We want to find the strain along [0001] under uniaxial stress that brings the minimum direct gap of MgZnO2 (R-3m) to 2.857 eV, within 0.020 eV. The minimum direct gap is calculated with PBE+D3, using SIESTA 5.4.2. Only the settings -1.2, 0, +1.2 and +2.4 % can be used for the calculations.

A first run at 0 % gives 2.899 eV.
This is too high, and one run alone does not show which way to go, so a second run is made at +2.4 %. It gives 2.729 eV.
Because the target lies between the values found at 0 % and +2.4 %, the setting +1.2 % in between is tried. It gives 2.813 eV.
Between 0 % and +1.2 %, two adjacent settings, the result passes through 2.857 eV, yet neither setting lands within the tolerance. The closest result is 2.899 eV, from 0 %. A linear estimate places 2.857 eV at roughly +0.6 %.